The question is which pressure gives Ni2SiGe (P2_1/m) a lattice parameter b of 3.402 Å, to within 0.002 Å, and it is answered by PBE calculations in VASP 6.6.1. Here the available settings are 0, 2, 4, 6 and 8 GPa, and results exist for no others.

Starting at 2 GPa, the result is 3.388 Å.

As the value we have is too low, we use the fact that pressure usually shortens the lattice parameters to decide where to go next. This points to 0 GPa, for which the calculation gives 3.402 Å. This meets the target of 3.402 Å within the tolerance, which ends the search.